**Tuning the net spin moment per atom of CrFeSb2 (P-3m1) by thickness of a film with (10-10) faces**

The thickness of a film with (10-10) faces at which the net spin moment per atom of CrFeSb2 (P-3m1) equals 0.995 μB within 0.030 μB is sought. Calculations are carried out with PBEsol in VASP. Runs are restricted to the settings 3.4, 6.8, 10.2 and 13.6 Å.

At 3.4 Å, a value of 1.460 μB is obtained in the first run. The first run was made at the extreme setting of the range, and the value obtained there was too high. Only settings on one side remain, so 10.2 Å is run next. It gives 0.993 μB. The target is thereby met within the tolerance, so no further runs are made.